My question here is simple: what biaxial strain in the (001) plane brings the minimum direct gap of ZrHfSiGeO8 (I-4m2) to 6.384 eV, give or take 0.010 eV? To find out, I ran HSE06@PBE calculations in GPAW. Before these calculations, I had relaxed the crystal structures with PBE. I could only run the calculations at 0, +1.2, +2.4 and +3.6 %, so the answer has to come from those settings.

I started at 0 % and got 6.590 eV.

At the edge of the available range, the first setting gives a value above the target. The search is thus restricted to one side. Setting +2.4 % is tried next and yields 6.464 eV.

A straight line through the last two runs reaches the target at about +3.9 %. The nearest setting available is +3.6 %, and it gives 6.384 eV.

That is close enough to the target of 6.384 eV, so the search ends after three runs.

The following table collects each of the runs mentioned so far, from first to last.

\begin{tabular}{lr}
\hline
strain (\%) & minimum direct gap (eV) \\
\hline
0 & 6.590 \\
2.4 & 6.464 \\
3.6 & 6.384 \\
\hline
\end{tabular}